Calculations with LDA in Quantum ESPRESSO were run for BN (P6_3/mmc) to find the biaxial strain in the (0001) plane giving a strain normal to the plane of -0.198 %, within 0.040 %. The available settings were -3, -1.5, +1.5 and +3 %, and no runs were made at other values.

We started at +3 %, which gave 0.290 %.
The first result, obtained at the end of the available range, was too high. Only one direction was left to search, and +1.5 % was tried next. It gave 0.184 %.
Drawing a straight line through the last two results gave about -3.9 % for the target. The run at -3 %, the nearest possible setting, gave -0.429 %.
A linear estimate from the last two runs put the target at about -1.3 %, so we ran at -1.5 %, the closest setting available. It gave -0.213 %.
With this result inside the tolerance, the search was complete after four runs.